Tuning the volume per atom of Sr3HfTiO7 (I4mm) by strain along [100] under uniaxial stress

The target is a volume per atom of 13.572 Å³ for Sr3HfTiO7 (I4mm), with a tolerance of 0.020 Å³. The setting varied is strain along [100] under uniaxial stress, and each point is calculated with PBEsol in VASP 6.6.1. Runs are restricted to -2.4, -1.2, 0, +1.2 and +2.4 %, with no intermediate settings possible.

The first run, at +1.2 %, gives 13.771 Å³. The value so far is too high. Since stretching a crystal usually gives it more volume, the next run uses −1.2 %, which gives 13.573 Å³. This is within the tolerance, so the search ends after two runs.